The question is which of 11 crystals that contain lead has a maximum zone-centre phonon frequency without LO shift of 756 cm⁻¹, within 30 cm⁻¹. The maximum zone-centre phonon frequency without LO shift is calculated for one candidate at a time with PBEsol in VASP 6.6.1.

From earlier calculations, the following values of volume per atom are available for the candidates:

| candidate | structure | volume per atom (Å³) |
|---|---|---|
| Cd2Pb2TeS3 | R3m | 31.8 |
| MgPb2SeS2 | P-3m1 | 23.8 |
| Sc2ZnPb | P4/mmm | 20.6 |
| CdAg2Pb | Heusler | 20.8 |
| Pb4TeSe2S | C2/m | 28.9 |
| MoPbO4 | I4_1/a | 14.7 |
| ScPb2BiO6 | Fm-3m | 14.1 |
| PbHCl | P4/nmm | 18.5 |
| SiSn2PbO8 | Cmmm | 11.4 |
| MgSnPbTe3 | P3m1 | 30.2 |
| CdPbTe2 | P3m1 | 39.5 |

For crystals that contain lead, earlier results indicate that the maximum zone-centre phonon frequency without LO shift is mostly lower when the volume per atom is larger. This trend was applied when selecting candidates.

1. A first calculation for CdPbTe2 yields 143 cm⁻¹.
2. The value lies below the target, and a candidate with a smaller volume per atom is taken: MgPb2SeS2 (23.8 Å³), which gives 246 cm⁻¹.
3. The result is below the target. ScPb2BiO6, whose volume per atom is smaller (14.1 Å³), is calculated next, and 754 cm⁻¹ is obtained.

This crystal matches the target of 756 cm⁻¹ within the tolerance and is taken as the result of the search.